# On the density of crystals that contain oxygen and the search for a target value

The aim is to find, among 10 crystals that contain oxygen, a crystal whose density equals 6.939 g/cm³ to within 0.100 g/cm³. Candidates are evaluated successively by r2SCANh calculations with the unnamed code.

The following table gives the known mean atomic mass for all candidates.

| candidate | structure | mean atomic mass (u) |
|---|---|---|
| Nb6PbO16 | Amm2 | 44 |
| InSb2BrO4 | P4/mmm | 63 |
| GdGaO3 | R3c | 55 |
| NiO | R-3m | 37 |
| BaNb6O16 | Amm2 | 41 |
| Sc2O3 | C2/m | 28 |
| InBi2BrO4 | P4/mmm | 85 |
| MgWO4 | P2/c | 45 |
| Gd3GaO6 | R3 | 64 |
| SrNb6O16 | Amm2 | 39 |

Among crystals that contain oxygen, previous calculations indicate that a higher mean atomic mass generally accompanies a higher density, and the selection is made accordingly.

The initial candidate, Gd3GaO6, returns a density of 7.857 g/cm³. With the result too high, GdGaO3 is selected for its lower mean atomic mass (55 u). Its calculated value is 8.228 g/cm³. Contrary to the rule of thumb, GdGaO3 moved the result away from the target. Evidently the mean atomic mass does not account for everything, and the search goes on. With the result too high, BaNb6O16 is selected for its lower mean atomic mass (41 u). Its calculated value is 5.248 g/cm³. From a straight line through the last two results, a mean atomic mass of about 49 u is expected to meet the target. The remaining candidate nearest to this is MgWO4, at 45 u, giving 6.946 g/cm³. With this result, the desired crystal has been found after four runs in total.